Using the unnamed code at the r2SCAN+D3(BJ) level, we search for the share of Ge replaced by Si that brings the lattice parameter a of GeS2 (P4_2/nmc) to 3.445 Å within 0.006 Å. The accessible settings are limited to 0, 25, 50, 75 and 100 %.

A first calculation at 100 % returns 3.358 Å. An initial calculation at the limit of the range gave a value below the target. Only settings in one direction are therefore left, and 50 % follows with 3.414 Å. A straight line through the last two runs reaches the target near 22 %. The nearest available setting, 25 %, gives 3.444 Å. This value is within the tolerance, and the search stops here after three runs.